Using the unnamed code and r2SCAN, the electron affinity is calculated for candidates from a set of 10 films that contain nickel, one at a time, until a value within 0.200 eV of 6.410 eV is found. The candidates and their mean nearest-neighbour distance, as obtained in earlier calculations:

```
candidate        crystal structure    film  mean nearest-neighbour distance (Å)
LaNiBi(110)           half-Heusler  11.7 Å                                 2.69
NiAsO4(110)                 I4_1md  13.2 Å                                 1.80
BaY2NiO5(100)                 Immm   7.5 Å                                 2.18
NiAsP(010)                  Pca2_1   5.6 Å                                 2.22
BaNiF6(11-20)                 R-3m   7.3 Å                                 1.90
NbNiO4(010)                   P2/c  10.9 Å                                 1.88
TiNiGe(110)           half-Heusler  11.9 Å                                 2.38
Y2ZnNiO6(11-20)                R-3   8.1 Å                                 1.94
YNiBi(110)            half-Heusler   9.0 Å                                 2.66
TiNiO3(10-11)                  R-3   8.4 Å                                 1.86
```

The choice is guided by earlier results for films that contain nickel: in these, the electron affinity is mostly smaller where the mean nearest-neighbour distance is larger.

For TiNiGe(110), the first crystal calculated, the electron affinity comes out as 3.991 eV.

To raise the result, BaNiF6(11-20) is chosen, whose mean nearest-neighbour distance is smaller (1.90 Å). Its value is 6.897 eV.

The two most recent results, on a straight line, reach the target at a mean nearest-neighbour distance of approximately 1.98 Å. Calculated next: Y2ZnNiO6(11-20) (1.94 Å), with 5.839 eV.

The search ends here without a candidate. According to the rule that guided it and the values computed so far, the wanted crystal would have a mean nearest-neighbour distance from 1.90 Å to 1.94 Å, and none of the candidates not yet computed lies in that interval. Of the crystals computed, BaNiF6(11-20) came closest, at 6.897 eV.